Using WC in SIESTA, we looked for the biaxial strain in its plane at which the minimum optical phonon frequency of NiO2 (single layer) comes to 495.92 cm⁻¹, allowing a deviation of 1.00 cm⁻¹. Calculations are available only at -1.5, 0, +1.5 and +3 %, so the answer is limited to these settings.

A first calculation at 0 % yields 489.38 cm⁻¹.

The value is below the target, but a single run gives no direction, so we tried -1.5 % next and obtained 495.98 cm⁻¹.

The result falls within the tolerance, so no further runs are needed. In total the search took two runs.